**The biaxial strain in the (0001) plane at which TiHgB2O6 (R-3) reaches a target mean nearest-neighbour distance**

The aim here is to find the biaxial strain in the (0001) plane that gives TiHgB2O6 (R-3) a mean nearest-neighbour distance of 1.557 Å within 0.001 Å. All calculations were done with MACE-MPA-0 in MACE. Only -1.5, -0.75, 0, +0.75 and +1.5 % can be used as settings.

At +0.75 %, the first calculation yields 1.553 Å.

I found the value to be too low. As stretching a crystal usually moves its atoms apart, the next setting to try was +1.5 %, and it gave 1.557 Å.

This is within the tolerance of the target, so I stopped the search here.